The target was a lattice parameter a of 5.7251 Å, with a tolerance of 0.0400 Å, and the candidates were 10 crystals with the Heusler structure. Each run used SevenNet-0 in SevenNet and covered a single candidate. Before any runs were made, the mean atomic mass of every candidate was available, and the table listed it.

| candidate | mean atomic mass (u) |
|---|---|
| ScZn2Ru | 69.2 |
| Al2CoIr | 76.3 |
| Li2CdGe | 49.7 |
| VAlFe2 | 47.4 |
| VCo2Sn | 71.9 |
| Mg2CdAu | 89.5 |
| NaTl2Bi | 160.2 |
| ZrTiNi2 | 64.1 |
| VCo2Si | 49.2 |
| VCo2Ge | 60.4 |

The choice was guided by earlier results for crystals with the Heusler structure: among them, a higher mean atomic mass mostly came with a larger lattice parameter a.

We began with ZrTiNi2 and obtained 6.2360 Å. The last value exceeded the target, so VAlFe2, with its lower mean atomic mass of 47.4 u, was calculated next, giving 5.7091 Å. With 5.7091 Å, VAlFe2 met the target of 5.7251 Å, after two runs.